## Looking through crystals of three elements for a given density

This entry searches 11 crystals of three elements for one with a density of 16.4 g/cm³, allowing 0.5 g/cm³. I calculate candidates in turn with PET-OMAD-S, using UPET. The following table gives the known mean atomic mass for every candidate.

| candidate | mean atomic mass (u) |
|---|---|
| ZrHfAu4 (C2/m) | 176.3 |
| Ta6SiGe (Pm-3) | 148.3 |
| YAl3O6 (C2/m) | 26.6 |
| Pt4SiGe (Cmmm) | 146.8 |
| Ca3MgGe2 (Pn-3m) | 48.3 |
| Mg14SiBi (Amm2) | 36.1 |
| ZrTaN2 (P-3m1) | 75.0 |
| RuMoGe2 (P2_1) | 85.6 |
| LaRu3Ge2 (P6/mmm) | 97.9 |
| Al3InN4 (Pmmm) | 31.5 |
| AlCuS2 (I-42d) | 38.7 |

For crystals of three elements, those whose mean atomic mass is higher have mostly had a density that is higher as well, according to earlier results. That guides which candidate comes next.

Starting with Ca3MgGe2, the density is 2.8 g/cm³. Since the value is too low, a higher mean atomic mass is needed. ZrHfAu4 has 176.3 u and gives 16.2 g/cm³. This is the crystal that was looked for, so the search ends here.